For AlBN2 (P3m1), the pressure giving a density of 3.438 g/cm³ (within 0.010 g/cm³) is determined by a series of PET-OMat-S+D3(BJ) runs in UPET. Calculations are available for 0, 4, 8 and 16 GPa only.

At 0 GPa, the first run yields 3.331 g/cm³. The result is too low, and pressure raises the density. The next setting is therefore 4 GPa, for which 3.383 g/cm³ is obtained.

From the last two runs, a straight line suggests about 8.2 GPa. The closest setting available is 8 GPa, which yields 3.433 g/cm³. With this, the tolerance is satisfied. In total, three runs were made.